## Search among crystals of four elements for a target transverse speed of sound

This search looks among 13 crystals of four elements for a transverse speed of sound of 1.82 km/s, within 0.10 km/s, calculating one candidate at a time with PBE in Quantum ESPRESSO 7.5.

The table lists the mean atomic mass of each candidate, which is already known.

| candidate | structure | mean atomic mass (u) |
|---|---|---|
| SrPbS2O6 | Pm | 45 |
| Al2GaAs2P | I-4m2 | 51 |
| RbPb2PBr2 | P-6m2 | 115 |
| HfTiCN | P4/mmm | 63 |
| PbSbAsO6 | P312 | 56 |
| ZnGaInTe4 | I-4 | 109 |
| Ba2ZrPbO6 | P4/mmm | 67 |
| Ti2SnPbO6 | P4mm | 52 |
| Cs2Rb2PI | R-3m | 99 |
| KScPBr | R3m | 49 |
| ScV2BrN2 | P-6m2 | 42 |
| MgZn2CdTe4 | P3m1 | 97 |
| Nb2MoCN2 | P-6m2 | 54 |

For crystals of four elements, earlier results indicate that the transverse speed of sound is mostly lower where the mean atomic mass is higher, which informs the choice of candidate.

First, RbPb2PBr2 is calculated, giving 1.51 km/s. Since the result is too low, ZnGaInTe4 is chosen for its lower mean atomic mass (109 u). It gives 1.72 km/s. The search is complete, since this crystal's result is within the tolerance.